### Picking one of the crystals of two elements by its band gap

In this exercise we look among 13 crystals of two elements for one with a band gap of 6.0 eV, within 0.3 eV. The band gap is calculated for one candidate at a time with PBE0@PBE in GPAW. Before these calculations, all structures were relaxed with a different method, PBE.

For each candidate we already know the mean atomic mass, as listed below.

| candidate | structure | mean atomic mass (u) |
|---|---|---|
| MgO | zinc blende | 20 |
| CdS | NiAs type | 72 |
| Si2Ge | I-4m2 | 43 |
| Si5Ge3 | P-43m | 45 |
| Nb2O5 | Pbam | 38 |
| TlCl | rock salt | 120 |
| SiO2 | P2_1 | 20 |
| ZrO2 | fluorite | 41 |
| BAs | zinc blende | 43 |
| ZrO2 | Pca2_1 | 41 |
| MgF2 | rutile | 21 |
| CdSe | zinc blende | 96 |
| TlI | rock salt | 166 |

Earlier results for crystals of two elements show that those with a higher mean atomic mass mostly have a smaller band gap, and we use this to guide the choice of candidates.

The first candidate is Nb2O5, and the calculation gives 5.1 eV. Because the value is below the target, we look for a lower mean atomic mass and take MgO (20 u). Its result is 5.8 eV. With this result the search is over, because this crystal is the one being sought.